The question is at which pressure the band gap of CS14 (R-3m) reaches 2.59 eV, within 0.01 eV. It is answered by TM calculations in VASP 6.6.1. The calculations were done on structures that had previously been relaxed with HSE06+D3. The runs are restricted to 0, 0.5, 1 and 2 GPa.

At 0 GPa, a value of 2.64 eV is found in the first run. Too high a value was returned by the first run, made at an extreme setting. This left settings on a single side, of which 1 GPa was taken next. It gave 2.57 eV. The linear estimate from the last two runs is about 0.71 GPa. At 0.5 GPa, the closest setting available, 2.59 eV is obtained. This result is accepted, as it falls within the tolerance of the target. The search required three runs.

The runs described in this section are listed below in chronological order.

```
pressure (GPa)  band gap (eV)
0                        2.64
1                        2.57
0.5                      2.59
```